Find the pressure that brings the volume per atom of NaH (rock salt) to 12.40 Å³ within 0.20 Å³. Calculations use r2SCAN in GPAW 26.7.0. Calculations can only be run at the following settings: 0, 3, 6 and 12 GPa.

The first run, at 0 GPa, gives 13.78 Å³. The current result is too high. Given that pressure lowers the volume per atom, 6 GPa is the sensible next choice, and it yields 11.57 Å³. A linear estimate from the last two runs puts the target near 3.7 GPa. We take the closest setting, 3 GPa, and obtain 12.46 Å³. That is close enough to the target, so we stop here.